At which biaxial strain in the (001) plane does the density of Cu2ZnSnSe4 (I-4) come to 5.594 g/cm³, within 0.005 g/cm³? We answer this with PBEsol calculations in SIESTA 5.4.2. Runs are available at -1, 0, +1 and +2 % and at no other setting.

The first run, at 0 %, gives 5.655 g/cm³. The value so far is too high. Since stretching a crystal usually lowers its density, the search moves to +2 %, which gives 5.593 g/cm³. This is within the tolerance, so the search ends. From an interpolation between the runs, we estimate that +1.97 % gives exactly 5.594 g/cm³.